**A search over the strain along [010] under uniaxial stress for the uniaxial stress of NaSbO3 (Cmcm)**

The aim of this search is to find the strain along [010] under uniaxial stress at which the uniaxial stress of NaSbO3 (Cmcm) reaches 4.0 GPa, within 0.5 GPa. The question is answered with SevenNet-l3i5 calculations in SevenNet 0.13.0. Only the settings -2, -1, +1 and +2 % are available for the runs.

Starting at +1 %, the calculation returns 2.2 GPa.

So far the value is too low. Since more stretching needs more tensile stress, the next setting should lie on the side that corrects this, and +2 % was chosen. It gave 4.3 GPa.

This result lies close enough to the target, so no further runs are needed.